This search asks which of 10 crystals that contain bismuth reaches an effective electron mass of 0.360 mₑ, with a tolerance of 0.010 mₑ. The calculations use r2SCAN+D3(BJ) in VASP 6.6.1 and treat the candidates one by one. Earlier calculations have already provided the band gap for every candidate, as shown in the table below.

```
candidate           band gap (eV)
Zn3Bi2S2Cl8 (C2/m)           3.04
Bi3SbTeSe3S2 (Cm)            0.53
Bi6Te3Se4S2 (C2/m)           1.16
Bi4P2Se3 (P-3m1)             0.51
Bi2S3 (Pnnm)                 0.86
Bi2Te2Se (R-3m)              0.52
BiSeI (Pnma)                 1.85
SiGeBi2Te6 (P31m)            0.79
Bi4As2Se3 (P-3m1)            0.51
BiTeI (P6_3mc)               1.50
```

A helpful pattern comes from earlier results for crystals that contain bismuth: when the band gap is larger, the effective electron mass is mostly larger too. We use this to decide where to look.

For Bi2Te2Se, the first candidate, the result is 0.109 mₑ.

That falls short of the target, so we move to a larger band gap and calculate BiTeI (1.50 eV). The result is 0.362 mₑ.

Since this result falls within the tolerance, we have found the crystal that matches 0.360 mₑ, after two runs.